Selecting from crystals that contain tantalum by density of states near the Fermi level

This record asks which of 14 crystals that contain tantalum has a density of states near the Fermi level of 0.468 states/eV per atom, to within 0.010 states/eV per atom. The density of states near the Fermi level is calculated for one candidate at a time with HSE06 in the unnamed code.

The table below lists the mean nearest-neighbour distance of each candidate, taken from earlier calculations.

```
candidate,structure,mean nearest-neighbour distance (Å)
TaAlNi2,Heusler,2.57
Ti3Ta3SiGe2,P-62m,2.58
Ta2Nb4C3,P-3m1,2.18
HfTa3Si2,Fmm2,2.62
TaPd,R-3m,2.83
KBaTa2O6,Fm-3m,2.18
Ta2NbRuN4,Pmm2,2.09
TaMoSi,P-62m,2.55
ZrTa3C4,Pmmm,2.23
TaMoCN,R3m,2.12
TaNbGe,I4/mmm,2.66
TaS,NiAs type,2.50
TaWMo4,Cmmm,2.73
TaRuGe,P-6m2,2.59
```

Among crystals that contain tantalum, a larger mean nearest-neighbour distance has mostly gone with a higher density of states near the Fermi level in earlier results. The search used this as a guide. A first calculation for TaMoCN returns 0.264 states/eV per atom. The value is below the target, so TaS is chosen for its larger mean nearest-neighbour distance of 2.50 Å. Its result is 0.468 states/eV per atom. This crystal meets the target within the tolerance, and the search finished after two runs.